# Tuning the density of BaSrZrSnO6 (F-43m) by biaxial strain in the (001) plane

At what biaxial strain in the (001) plane does BaSrZrSnO6 (F-43m) have a density of 6.307 g/cm³, within 0.020 g/cm³? Calculations with rigid-ion Morse in LAMMPS 22 Jul 2025 answer this. Runs exist for -2, -1, 0, +1 and +2 % only.

Starting at 0 % yields 6.224 g/cm³.

It is known that stretching a crystal usually lowers its density. With the current value too low, the next run uses -2 % and yields 6.404 g/cm³.

On a straight line through the previous two results the target falls at about -0.9 %. Running at -1 %, the nearest setting, gives 6.314 g/cm³.

That result meets the target of 6.307 g/cm³ within the tolerance, so no further runs are needed.